Problem: which of the 13 crystals that contain antimony has a Young's modulus of 53 GPa, to within 2 GPa? The Young's modulus is calculated with PET-OMAD-S in UPET, one candidate at a time.

For reference, earlier calculations provide the mean nearest-neighbour distance of every candidate:

| candidate | mean nearest-neighbour distance (Å) |
|---|---|
| Li2YSbTeSe3 (Pm) | 2.78 |
| Al4SbAs3 (P3m1) | 2.49 |
| Al2In2SbAs3 (Fmm2) | 2.54 |
| KNa5Sb2 (P3m1) | 3.16 |
| Ga2InSb3 (I-4m2) | 2.68 |
| AlGaSbAs (Pmm2) | 2.52 |
| LiBeSb (P4/nmm) | 2.62 |
| Ga3InSb4 (R3m) | 2.66 |
| Al3Ga6In2SbP12 (C2) | 2.38 |
| Al2Ga2InSb5 (R3m) | 2.67 |
| TaNb3Sb4 (Pmm2) | 2.77 |
| LiSnSb (Cmc2_1) | 2.94 |
| InSb (wurtzite) | 2.82 |

We are guided by earlier results for crystals that contain antimony: where the mean nearest-neighbour distance is larger, the Young's modulus is mostly lower.

First, Ga2InSb3: 59 GPa. Too high, so TaNb3Sb4 is tried next, with its larger mean nearest-neighbour distance of 2.77 Å. Result: 165 GPa. The result for TaNb3Sb4 moved away from the target, against the rule of thumb, so the mean nearest-neighbour distance is not all that counts. The search continues. Since the value exceeds the target, we choose a larger mean nearest-neighbour distance: KNa5Sb2 (3.16 Å), which gives 27 GPa. Since the value falls short of the target, we choose a smaller mean nearest-neighbour distance: LiSnSb (2.94 Å), which gives 38 GPa. Too low. We therefore take InSb, whose mean nearest-neighbour distance is smaller (2.82 Å), and obtain 50 GPa. From the last two results, a straight line places the target at about 2.79 Å in mean nearest-neighbour distance. We take Li2YSbTeSe3 (2.78 Å) and obtain 53 GPa. Result: Li2YSbTeSe3 gives 53 GPa, which meets the target. Six runs were needed in all.